We used VASP 6.6.1 with PBEsol to work out which share of Ba replaced by Sr gave Ba3Nb2O8 (R-3m) a lattice parameter a of 5.92 Å, allowing 0.01 Å either way. Only the settings 0, 33.3, 66.7 and 100 % are admissible for the calculations.

Our first try was at 66.7 %, which came out at 5.95 Å. Since the result was too high and one run said nothing about the direction, the next run went at 0 %. It came out at 6.01 Å.

The result moved away from the target, so 100 %, on the other side, came next. It gave 5.90 Å. We ran out of settings without a match. The neighbouring settings 66.7 % and 100 % bracketed 5.92 Å, yet both results missed the tolerance. Of the two, 100 % came closest, at 5.90 Å. Drawing a straight line between them put the target at roughly 87 %.